The objective is a strain normal to the plane of −0.506 % for Zr2Hf3C2N3 (R3m), to within 0.100 %, by adjusting the biaxial strain in the (0001) plane. Each run is a PBE calculation in VASP 6.6.1. Only the following settings can be evaluated: -1.6, -0.8, +0.8 and +1.6 %.

The starting point is +1.6 %. The result there is −0.956 %. At this stage the result is too low. It is known that a crystal that is stretched in a plane usually gets thinner across it. The search therefore moves to +0.8 %, where the value is −0.484 %. The result is close enough to the target, and the search stops after two runs. An interpolation between the runs places the exact value of −0.506 % at approximately +0.837 %.